Which biaxial strain in the (001) plane gives ZrHf2NbN4 (P2/m) the wanted mean nearest-neighbour distance

The aim is to find the biaxial strain in the (001) plane at which ZrHf2NbN4 (P2/m) has a mean nearest-neighbour distance of 2.236 Å, to within 0.002 Å. Calculations use PBE in VASP 6.6.1. The available runs cover -2.4, -1.2, 0, +1.2 and +2.4 % and no other settings.

We start at 0 % and obtain 2.245 Å. The current result is too high, and stretching a crystal usually moves its atoms apart. The search accordingly continues with -2.4 % and obtains 2.225 Å. The straight line through the last two results meets the target at roughly -1.1 %. Running at the nearest setting, -1.2 %, gives 2.235 Å. That meets the target of 2.236 Å within the tolerance. The search ends after three runs.